Tuning the band gap of CaMgC2O6 (R-3) through the pressure

At which pressure does CaMgC2O6 (R-3) attain a band gap of 7.335 eV within 0.004 eV? I address this question with HSE06@PBE in GPAW. Before these calculations, I relaxed the crystal structures with a different method, PBEsol. For this question I was limited to 0, 3, 6 and 9 GPa.

My first run, at 9 GPa, gives 7.354 eV.

I began at an extreme of the setting range and obtained a value above the target. That left settings on one side only, and I continued with 6 GPa, which yielded 7.333 eV.

This matches the target of 7.335 eV within the tolerance, so I stopped the search after two runs.

I estimate by interpolation between the runs that 7.335 eV exactly is reached at about 6.29 GPa.